Using PW91 in VASP, I search for the biaxial strain in the (001) plane at which the mean nearest-neighbour distance of ZnSe (zinc blende) equals 2.4939 Å, within 0.0008 Å. For this question, I am limited to 0, +0.75, +1.5 and +2.25 %.

The first run, at 0 %, gives 2.4826 Å. My result is too low at this point. Since stretching a crystal usually moves its atoms apart, the next setting should be +0.75 %. It gives 2.4880 Å.

The linear estimate from the last two runs puts the target at about +1.57 %. The nearest setting I can use is +1.5 %, and there I get 2.4934 Å. That meets the tolerance, and the search is complete.